Here is how I found the biaxial strain in the (001) plane at which SnSiO4 (Cmmm) has a density of 5.859 g/cm³, to within 0.009 g/cm³. All runs were done with PBEsol in GPAW 26.7.0. Runs are possible only at 0, +0.8, +1.6 and +2.4 %, so that is the set of settings to choose from.

The first run, at +1.6 %, gave 5.735 g/cm³.
Since the value was too low and stretching a crystal usually lowers its density, the sensible next step was 0 %. It gave 5.861 g/cm³.
Since this lies within the tolerance, the search was complete after two runs.
An interpolation between the runs puts exactly 5.859 g/cm³ at around +0.025 %.